## Among crystals that contain chlorine, a crystal with the wanted longitudinal speed of sound

Among 16 crystals that contain chlorine, the aim is to find a crystal with a longitudinal speed of sound of 4.079 km/s, within 0.100 km/s. The calculations use PBE in CP2K 2026.2 and treat one candidate at a time.

Each candidate's mean atomic mass is known beforehand and is shown in the following table.

| candidate | mean atomic mass (u) |
|---|---|
| LaSc2S4Cl (P4/mmm) | 49 |
| Rb2WCl6 (Fm-3m) | 63 |
| Na2BrCl (P4/mmm) | 40 |
| LaYCl6 (P-6) | 55 |
| Co2NCl (P-4m2) | 42 |
| Li2BrCl (P4/mmm) | 32 |
| Li5BrCl4 (R-3m) | 26 |
| TlCl (rock salt) | 120 |
| Cs2Sn4Br5Cl5 (Cm) | 82 |
| Cs2WCl6 (Fm-3m) | 74 |
| CsCaCl3 (cubic perovskite) | 56 |
| CsPbCl3 (cubic perovskite) | 89 |
| LiCl (rock salt) | 21 |
| Na4BrCl3 (Pm-3m) | 35 |
| CsPbI2Cl (P4/mmm) | 126 |
| K2ReCl6 (Fm-3m) | 53 |

Since earlier results for crystals that contain chlorine show that those with a higher mean atomic mass mostly have a lower longitudinal speed of sound, the mean atomic mass of each candidate offered a guide to where its longitudinal speed of sound would lie.

The search starts with LiCl, which gives a longitudinal speed of sound of 5.451 km/s. The result lies above the target. The next candidate therefore has a higher mean atomic mass: LaYCl6, at 55 u, which gives 4.024 km/s. The search ends here, as this crystal is the one that was looked for.